The aim is to find, among 15 crystals of three elements, one with a transverse speed of sound of 1.4 km/s (tolerance 0.1 km/s). Each candidate is calculated in turn with PET-OMAD-S in UPET 0.3.1.

Known mean nearest-neighbour distances from earlier calculations, per candidate:

```
candidate  structure  mean nearest-neighbour distance (Å)
Mg4TiN4        P-43m                               2.0708
KIn6Cu4        P-6m2                               2.7426
Rb4IBr3        Pm-3m                               3.4876
NbWMo2          P2/m                               2.7322
Cu3AgRu4        R-3m                               2.6250
TaNb2C3       I4/mmm                               2.2098
Si3GeC2         C222                               2.0038
Ta2PtW          Ama2                               2.6079
ZrPt2Si2      I4/mmm                               2.4714
NbWSi4        P4/mmm                               2.6233
Ba4TeS3        Pm-3m                               3.2625
Ta2GeC          Immm                               2.2593
ZrSi2Ge3          Cm                               2.4411
Hf4CN3          C2/c                               2.2452
Hf2AlGa         Cmmm                               2.9218
```

The choice is guided by earlier results for crystals of three elements, where a larger mean nearest-neighbour distance mostly came with a lower transverse speed of sound. Starting with Mg4TiN4, the transverse speed of sound comes out as 5.0 km/s. Too high, so next a crystal with a larger mean nearest-neighbour distance: Rb4IBr3 (3.4876 Å), which gives 1.4 km/s. That is close enough to 1.4 km/s to be within the tolerance, so this crystal is the one sought.